The question addressed is which of 14 crystals that contain zinc reaches a band gap of 1.28 eV, within 0.05 eV. The band gap is obtained candidate by candidate from PBEsol calculations in Quantum ESPRESSO 7.5.

The candidates and their mean nearest-neighbour distance, as known from earlier calculations, are given in the table below.

| candidate | mean nearest-neighbour distance (Å) |
|---|---|
| ZnCu3Pd2 (P-3m1) | 2.536 |
| MgZn3O4 (Cmmm) | 2.118 |
| ZnGe2SnN4 (Cm) | 1.900 |
| TiZn4SiO8 (F-43m) | 1.840 |
| ZnInPS (R3m) | 2.387 |
| Hf2ZnCuSi4 (P-4m2) | 2.559 |
| MnZnCl2F2 (Cmmm) | 2.205 |
| Ti4Zn3SnO12 (Im-3) | 2.008 |
| Zn3HgSe2S2 (Amm2) | 2.387 |
| ZrZnAg2 (Heusler) | 2.815 |
| Zn4HgAs3 (P4/mmm) | 2.612 |
| LiMgMn3ZnO8 (R3m) | 1.915 |
| Zn5CdTe6 (P31m) | 2.640 |
| ZnHg4Te5 (R3m) | 2.767 |

For crystals that contain zinc, earlier results indicate that the band gap is mostly smaller where the mean nearest-neighbour distance is larger. This trend is used to choose the next candidate. The search begins with Hf2ZnCuSi4, which gives 0.00 eV. The value is below the target. A smaller mean nearest-neighbour distance is therefore sought, and Ti4Zn3SnO12 (2.008 Å) is calculated next, giving 1.30 eV. This crystal therefore meets the target of 1.28 eV, and the search concludes after two runs.